Aim: find the share of I replaced by Br at which BiSeI (Pnma) has a formation energy of -0.622 eV/atom, within 0.006 eV/atom, using r2SCAN in GPAW. The only available settings are 0, 25, 50, 75 and 100 %.

Starting at 75 % gives -0.658 eV/atom. That is too low, and one run does not show which way to go, so a second run follows at 50 %: -0.626 eV/atom. This meets the target of -0.622 eV/atom within tolerance, and no further runs are needed.